The aim is to determine the biaxial strain in the (0001) plane for which SiC (P6_3mc) attains a mean nearest-neighbour distance of 1.873 Å, within a tolerance of 0.001 Å. The calculations are carried out in VASP 6.6.1 with PBE. Calculations are available only at the following settings: -1.5, -0.75, 0, +0.75 and +1.5 %.

A first calculation at 0 % returns 1.895 Å.
So far the result is too high. It is known that stretching a crystal usually moves its atoms apart. The search therefore moves to −0.75 %, which yields 1.884 Å.
The straight line defined by the last two runs meets the target at approximately −1.50 %. The next run is therefore made at −1.5 %, the nearest available setting, giving 1.874 Å.
This value meets the target of 1.873 Å within the tolerance, which concludes the search.